Our task is to find, among 8 crystals of space group R3m, a crystal with a net spin moment per atom of 0.43 μB, within 0.04 μB. Each candidate is calculated in turn with LDA, using VASP. The starting point for these calculations was a set of structures already relaxed with PBEsol.

Each candidate's density of states near the Fermi level is already available from earlier calculations, and the table below sets these values out.

| candidate | DOS within 0.2 eV of the Fermi level (states/eV per atom) |
|---|---|
| Hf2CoNiSi2 | 1.37 |
| MnHgSeS | 0.54 |
| MnZnSeS | 0.60 |
| HfVSiC | 0.81 |
| NiCu3Pt | 0.77 |
| CrCdTe2 | 0.50 |
| CoNi2Cu2 | 0.97 |
| ZrVSiC | 0.77 |

For crystals of space group R3m, earlier results suggest that the density of states near the Fermi level and the net spin moment per atom tend to move in opposite directions: a higher density of states near the Fermi level mostly comes with a smaller net spin moment per atom. This helps us choose among the candidates.

The search opens with Hf2CoNiSi2, whose calculated net spin moment per atom is 0.00 μB. To raise the result, a candidate with a lower density of states near the Fermi level is selected: CoNi2Cu2 (0.97 states/eV per atom), giving 0.41 μB. With this result inside the tolerance, we have found the crystal we were looking for.